Calculations with PBEsol in GPAW are used to find the pressure that brings the lattice parameter a of SiGeSn2 (P-4m2) to 4.19 Å, within 0.01 Å. Calculations are available only at the following settings: 0, 1.5, 3, 4.5 and 6 GPa.

At 0 GPa, the first run yields 4.28 Å. Because pressure usually shortens the lattice parameters and the value so far is too high, 3 GPa is the setting to try next. It gives 4.22 Å.

The last two runs, joined by a straight line, meet the target at about 4.5 GPa. The run at 4.5 GPa, the nearest available, gives 4.19 Å. The result meets the target of 4.19 Å within the tolerance, so no further run is needed. The search took three runs.